### The biaxial strain in the (010) plane needed for a chosen in-plane stress in Ge3C (C2/m)

The question is at which biaxial strain in the (010) plane the in-plane stress of Ge3C (C2/m) reaches 1.253 GPa, within 0.100 GPa. We answer it with SevenNet-0 calculations in SevenNet. The settings we can actually compute are -2, -1, +1 and +2 %, and no others.

At -1 % the result is -0.765 GPa. The current value is too low, and more stretching needs more tensile stress. So the next run uses +1 %. The result is 0.615 GPa.

Drawing a line through the last two points puts the target near +1.9 %. We take +2 %, the closest option, and get 1.196 GPa. That is inside the tolerance. No further runs are needed.